WP (I4_1md) and strain along [100] under uniaxial stress: a step-by-step search for a wanted mean nearest-neighbour distance

Here we search for the strain along [100] under uniaxial stress that brings the mean nearest-neighbour distance of WP (I4_1md) to 2.459 Å, to within 0.001 Å. Each trial is a calculation with PBEsol in VASP 6.6.1. Only 0, +1, +2 and +3 % are available as settings for the runs, and any answer must be chosen from among them.

A first run at 0 % gives us 2.447 Å. Since the result so far is too low and since stretching a crystal usually moves its atoms apart, the sensible next step is +2 %. Running it gives 2.456 Å. If we draw a straight line through the two most recent results, it meets the target near +2.7 %. We therefore run at +3 %, the closest available setting, and get 2.459 Å. This is close enough to 2.459 Å to count as a match, so no further runs are needed. In total we made three runs.